# Band gap among crystals with the half-Heusler structure

For 8 crystals with the half-Heusler structure, the band gap is calculated successively with r2SCAN+D3(BJ) in GPAW until one is found with a value of 3.039 eV, within 0.060 eV.

For all candidates, the mean atomic mass is available beforehand and appears in the table that follows.

| candidate | mean atomic mass (u) |
|---|---|
| CaAuSb | 119.6 |
| LiMgN | 15.1 |
| LiZnN | 28.8 |
| LiCdN | 44.5 |
| LiZnP | 34.4 |
| LiZnAs | 49.1 |
| LiAlC | 15.3 |
| CaAuBi | 148.7 |

Earlier results for crystals with the half-Heusler structure show that those with a higher mean atomic mass mostly have a smaller band gap, and this tendency guides the choice of candidates.

The initial candidate, LiAlC, gives a value of 1.202 eV. Since the value falls short of the target, the search turns to a crystal with a lower mean atomic mass, namely LiMgN (15.1 u). The result is 3.047 eV. This crystal is therefore the one sought, and the search concludes.